I tried to identify which of 12 crystals of the CsCl type has an elastic constant C44 matching 126.8 GPa within 3.0 GPa. For this I ran PBEsol calculations in the unnamed code, one candidate at a time. I started from earlier calculations of the volume per atom, which I collected for all candidates in this table:

| candidate | volume per atom (Å³) |
|---|---|
| AlFe | 11.5 |
| MgSc | 22.6 |
| InPd | 17.1 |
| ThAs | 23.4 |
| ThP | 21.6 |
| ScAg | 19.3 |
| TaNb | 17.6 |
| LuAu | 21.0 |
| LaAl | 26.4 |
| ScCd | 21.2 |
| YMg | 26.6 |
| GaRu | 13.4 |

I chose the next candidate based on earlier results for crystals of the CsCl type, where a larger volume per atom usually comes with a lower elastic constant C44.

1. My first calculation was for TaNb, with a result of 47.0 GPa.
2. Because the result was too low, I looked for a smaller volume per atom and chose GaRu at 13.4 Å³. I got 125.0 GPa.

This crystal is the one I was looking for, so the search ended there.